**The band gap across crystals of space group P3m1 that contain selenium and a match to the target**

My goal was to find, among 15 crystals of space group P3m1 that contain selenium, one whose band gap comes to 1.69 eV within 0.10 eV. I ran HSEsol calculations in VASP for one candidate at a time. The crystal structures I started from were relaxed with PBEsol.

The mean atomic mass is already known for every candidate, and I list it below.

| candidate | mean atomic mass (u) |
|---|---|
| MgHgSe2 | 95.71 |
| MgZn2SeS2 | 49.69 |
| Zn6TeSeS4 | 60.59 |
| CdPbTeSe | 131.55 |
| CdHgTeSe | 129.89 |
| Hg3Te2Se | 155.99 |
| Zn6Se5S | 68.27 |
| Hg6Se5S | 135.87 |
| MgCdSeS | 61.94 |
| Mg3Te2Se | 67.85 |
| MgCd2SeS2 | 65.37 |
| ZnCdSe2 | 83.93 |
| MgHg2SeS2 | 94.76 |
| Zn2HgTe2Se | 110.92 |
| Zn3BeSeS3 | 47.54 |

The choice was guided by earlier results on crystals of space group P3m1 that contain selenium: those with a higher mean atomic mass mostly have a smaller band gap.

I began with MgZn2SeS2 and found a band gap of 2.84 eV. Too high. Next I took ZnCdSe2, whose mean atomic mass is higher (83.93 u), and got 1.66 eV. So this is the crystal I was looking for, and I stopped after two runs.